## Finding the biaxial strain in the (0001) plane at which Zn2SeS (P3m1) reaches a target mean nearest-neighbour distance

The mean nearest-neighbour distance of Zn2SeS (P3m1) depends on the biaxial strain in the (0001) plane. Using r2SCAN in VASP 6.6.1, we search for the setting that brings it to 2.392 Å, within 0.001 Å. Each run must use one of the following settings: 0, +1, +2 and +3 %.

We begin at 0 % and obtain 2.365 Å. It is known that stretching a crystal usually moves its atoms apart. With the present value too low, the search therefore continues with +2 %, and the result is 2.383 Å. According to a straight line through the last two points, the target lies at roughly +3.0 %. At +3 %, the nearest available setting, the value is 2.392 Å. With 2.392 Å at +3 %, the target is met.